This search looks for the biaxial strain in the (110) plane that gives KLiSe (P4/nmm) a band gap of 2.504 eV. The tolerance is 0.008 eV. Each run uses AM05 in VASP. The search is limited to -0.75, 0, +0.75 and +1.5 %. Runs cannot be made at any other setting.

The search starts at 0 %. The result is 2.627 eV. The result lies above the target. A second setting is needed to see the trend. At −0.75 %, the value is 2.667 eV.

The target lies the other way. The next setting is +0.75 %. It yields 2.565 eV. The last two runs define a straight line. It meets the target near +1.65 %. The run is made at +1.5 %, the nearest setting, and gives 2.506 eV. This lies within the tolerance. The search took four runs.